Which of the films that contain tungsten has the wanted surface energy

Which of these 8 films that contain tungsten has a surface energy of 2.5 J/m², within 0.1 J/m²? I answered this with PBEsol calculations in Quantum ESPRESSO, one candidate after another. Below is the mean nearest-neighbour distance of each candidate, taken from earlier calculations.

| candidate | crystal structure | film | mean nearest-neighbour distance (Å) |
|---|---|---|---|
| IrWO4(100) | P-42_1m | 9.2 Å | 1.90 |
| TaWSi4(010) | Cmmm | 4.0 Å | 2.50 |
| NbWO4(010) | Cmmm | 3.5 Å | 1.96 |
| WSiC2(010) | Pmn2_1 | 13.3 Å | 1.90 |
| TiRh2W(110) | P4/mmm | 3.9 Å | 2.52 |
| WP2(110) | C2/m | 5.8 Å | 2.36 |
| WMoSi4(100) | C2/m | 11.7 Å | 2.55 |
| TaWMo(010) | Amm2 | 6.8 Å | 2.71 |

For films that contain tungsten, earlier results suggest that the surface energy is mostly higher when the mean nearest-neighbour distance is larger. I pick the next candidate with this in mind. Starting with WMoSi4(100), I obtain a surface energy of 2.7 J/m². To bring the value down I go to a smaller mean nearest-neighbour distance: TaWSi4(010) at 2.50 Å gives 2.5 J/m². The result is close enough to 2.5 J/m², which makes this the crystal I was after.